It is to be determined at which strain along [100] under uniaxial stress the transverse strain of AlGaInN3 (Cm) is 0.39 %, with a tolerance of 0.07 %. PET-MAD-S 1.6 calculations in UPET 0.3.1 are used for this. The runs are limited to -2.4, -1.2, +1.2 and +2.4 %, and no other settings can be calculated.

A first run was made at −2.4 %, giving 0.68 %. It is known that a crystal that is stretched in one direction usually shrinks across it. As the current value is too high, +1.2 % is chosen for the next run, and a value of −0.33 % is obtained.

According to a straight line through the last two points, the target lies at about −1.4 %. A run at the nearest setting, −1.2 %, yielded 0.34 %. The tolerance is met, so the search is ended here.

The runs reported so far are collected in the following table, in the order in which they were made.

```json
[
  {"strain (%)": -2.4, "transverse strain (%)": 0.68},
  {"strain (%)": 1.2, "transverse strain (%)": -0.33},
  {"strain (%)": -1.2, "transverse strain (%)": 0.34}
]
```